### Identifying a candidate with the required maximum zone-centre phonon frequency without LO shift among crystals that contain palladium

Using SIESTA with revPBE, the maximum zone-centre phonon frequency without LO shift is calculated for candidates from 13 crystals that contain palladium, one at a time, until one reaches 175 cm⁻¹ within 9 cm⁻¹.

The candidates and their volume per atom, as obtained in earlier calculations, are tabulated below.

```json
[
  {"candidate": "AuPd3 (Cu3Au type)", "volume per atom (Å³)": 16.3},
  {"candidate": "LiAl2Pd (Heusler)", "volume per atom (Å³)": 14.6},
  {"candidate": "Al2CdPd (Heusler)", "volume per atom (Å³)": 17.3},
  {"candidate": "PdPt (P4/mmm)", "volume per atom (Å³)": 15.6},
  {"candidate": "CuPdSn8 (C222)", "volume per atom (Å³)": 25.8},
  {"candidate": "ZnAl2Pd (Heusler)", "volume per atom (Å³)": 15.3},
  {"candidate": "AgPdSn8 (C222)", "volume per atom (Å³)": 26.8},
  {"candidate": "Ni3Pd2RuSi3 (Amm2)", "volume per atom (Å³)": 12.9},
  {"candidate": "Pd3Sn (Cu3Au type)", "volume per atom (Å³)": 16.9},
  {"candidate": "Al2AgPd (Heusler)", "volume per atom (Å³)": 15.8},
  {"candidate": "NiPdSi (P6_3/mmc)", "volume per atom (Å³)": 13.0},
  {"candidate": "MgPd3 (Cu3Au type)", "volume per atom (Å³)": 16.0},
  {"candidate": "LiPd3 (Cu3Au type)", "volume per atom (Å³)": 15.0}
]
```

The choice is guided by earlier results for crystals that contain palladium, in which a larger volume per atom usually accompanies a lower maximum zone-centre phonon frequency without LO shift. AgPdSn8 is taken first, and its maximum zone-centre phonon frequency without LO shift is 141 cm⁻¹. With the value below the target, a candidate with a smaller volume per atom is needed, and CuPdSn8 (25.8 Å³) gives 156 cm⁻¹. The result lies below the target. The next choice, Pd3Sn, has a smaller volume per atom of 16.9 Å³ and gives 181 cm⁻¹. With this the search is complete after three runs: this is the crystal required.